### Which pressure gives MgSnO2 (P4mm) the band gap we want

So for MgSnO2 (P4mm), we're looking for the pressure where the band gap comes out at 1.03 eV, within 0.05 eV. The runs are LDA, done in Quantum ESPRESSO 7.5. We didn't relax the structures in this step. They'd been relaxed with PBE+D3(BJ) before. Runs are possible at 0, 2, 4 and 6 GPa. That's the full list.

First run: 0 GPa. Result: 1.45 eV.
Too high at the extreme setting. So we can drop that end and look only the other way. 4 GPa is next. The result is 0.89 eV.
Between 0 GPa and 4 GPa the value crosses the target. So 2 GPa is next. It comes out at 1.13 eV.
We cannot meet the target of 1.03 eV with any setting. The two neighbours 2 GPa and 4 GPa bracket it. Each one misses. The closer one is 2 GPa, at 1.13 eV. Straight-line interpolation gives about 2.8 GPa.